Which of these 16 crystals that contain nitrogen has a band gap of 4.40 eV, within 0.20 eV? We calculate the band gap one candidate at a time with vdW-DF3-opt2 in Quantum ESPRESSO 7.5.

Earlier calculations provide the mean nearest-neighbour distance for every candidate, listed in the following table.

| candidate | structure | mean nearest-neighbour distance (Å) |
|---|---|---|
| NbN | WC type | 2.228 |
| Ga2In4As3N3 | P3m1 | 2.228 |
| AlBN2 | P3m1 | 1.648 |
| B4AsN3 | P-43m | 1.696 |
| LaN | rock salt | 2.636 |
| TiGeN2O | Cc | 1.809 |
| Sc2AlB3N6 | P31m | 1.676 |
| H4CN2O | P2_12_12 | 1.091 |
| B2AsN | P-4m2 | 1.785 |
| Zr2CN | P4/mmm | 2.315 |
| GaN | rock salt | 2.122 |
| AlN | P4_2/mnm | 1.874 |
| W2N3 | P6_3/mmc | 2.057 |
| Si3N4 | P6_3/m | 1.742 |
| Si5GeN8 | I-4 | 1.756 |
| Ge2N2O | Cmc2_1 | 1.802 |

In earlier results for crystals that contain nitrogen, the band gap was mostly smaller where the mean nearest-neighbour distance was larger. This tells us which candidate to try next.

First up is Zr2CN, which gives 0.00 eV. Below the target, so a smaller mean nearest-neighbour distance is next: AlBN2 with 1.648 Å. Result: 4.25 eV. AlBN2 meets the target with 4.25 eV, after two runs.